The strain along [001] under uniaxial stress at which the transverse strain of Cd2HgTe2S (Imm2) reaches 0.29 %, within 0.06 %, is sought. It is determined by calculations with Stillinger-Weber in LAMMPS. Calculations are available only at the settings -1.6, -0.8, +0.8 and +1.6 %.

At +0.8 %, a value of −0.28 % is obtained. The current value being too low, the next setting is taken on the side indicated by the fact that a crystal that is stretched in one direction usually shrinks across it. At −1.6 %, 0.58 % is found. On a straight line through the last two results the target lies near −0.79 %. This is approximated by −0.8 %, which gives 0.29 %. The result agrees with the target, 0.29 %, to within the tolerance. The search is therefore stopped.